Protocol: selecting one of the crystals that contain gallium by its estimated Vickers hardness

I want to find, among 14 crystals that contain gallium, one with an estimated Vickers hardness of 9.7 GPa, within 0.3 GPa. I compute the candidates one after another with PET-MAD-S 1.6 in UPET 0.3.1.

From earlier calculations I already have the formation energy for every candidate:

| candidate | formation energy (eV/atom) |
|---|---|
| Al3GaSbAs3 (R3m) | -0.4617 |
| AlGa4Sb5 (I-4m2) | -0.2408 |
| Ga2InN3 (P3m1) | -0.4149 |
| Ga2BSb3 (P3m1) | 0.0828 |
| AlGa2P2N (Cm) | -0.5552 |
| GaAs (zinc blende) | -0.4432 |
| GaIn2As3 (P3m1) | -0.3767 |
| GaInSb2 (P3m1) | -0.2018 |
| AlGa7Sb4As4 (P3m1) | -0.2997 |
| Ga4SbAsP2 (Pmm2) | -0.3831 |
| Al2Ga3Sb2As3 (Imm2) | -0.3917 |
| Ga4SbP3 (P-43m) | -0.3842 |
| Ga3SbAsP (Cm) | -0.3665 |
| GaAlN2 (Pmn2_1) | -1.1623 |

For crystals that contain gallium, earlier results show the formation energy and the estimated Vickers hardness mostly moving in opposite directions: a higher formation energy, a lower estimated Vickers hardness. I choose the candidates with this in mind.

I start with Ga4SbAsP2. Its estimated Vickers hardness comes out as 6.2 GPa.

The last value is too low. I continue with AlGa2P2N, whose formation energy of -0.5552 eV/atom is lower, and get 9.7 GPa.

That matches the target of 9.7 GPa within the tolerance, and I stop after two runs.